**Search among crystals of four elements for a chosen formation energy**

This entry searches 9 crystals of four elements for a formation energy of -3.02 eV/atom, within 0.10 eV/atom. Each candidate is calculated in turn with PBE in VASP 6.6.1. Each candidate is listed below with its mean atomic mass, which is already known.

| candidate | structure | mean atomic mass (u) |
|---|---|---|
| LaLuMgO4 | I4mm | 57.45 |
| Tm2MnSeS3 | Cmc2_1 | 81.14 |
| InFe2Co4Si | R-3m | 61.29 |
| Al3BSb2As2 | Pmm2 | 60.64 |
| MnAlFeSb | P2_1 | 64.88 |
| La2VMnO6 | Fm-3m | 47.97 |
| Zr3Ti3WN7 | Cm | 49.94 |
| AlNi4CuSe8 | F-43m | 68.36 |
| Ca2ScTaO6 | Amm2 | 40.21 |

Earlier results for crystals of four elements show that a higher mean atomic mass mostly goes with a higher formation energy. This guides the choice of candidates. The search starts with Tm2MnSeS3. The result is -1.83 eV/atom. The result is above the target. The next candidate should have a lower mean atomic mass. AlNi4CuSe8, at 68.36 u, gives -0.33 eV/atom. The run for AlNi4CuSe8 went the wrong way. The mean atomic mass evidently does not settle the outcome by itself. Since the value is too high, a candidate with a lower mean atomic mass is chosen. Ca2ScTaO6 (40.21 u) gives -3.08 eV/atom. This crystal is the one sought. The search ends.